The biaxial strain in the (001) plane at which the volume per atom of Hg4Se3S (P-43m) reaches 28.48 Å³ within 0.03 Å³ is sought. It is determined by PBE+D3(BJ) calculations with CP2K. Runs are restricted to -2.4, -1.2, 0, +1.2 and +2.4 %, and no other settings can be used.

At 0 %, a value of 28.83 Å³ is obtained. It is known that stretching a crystal usually gives it more volume. With the current value too high, −1.2 % was therefore chosen next, and 28.67 Å³ was obtained. A straight line through the last two runs reaches the target at about −2.6 %. The nearest available setting is −2.4 %, which gives 28.47 Å³. With this, 28.48 Å³ is matched within the tolerance after three runs, and the search is closed.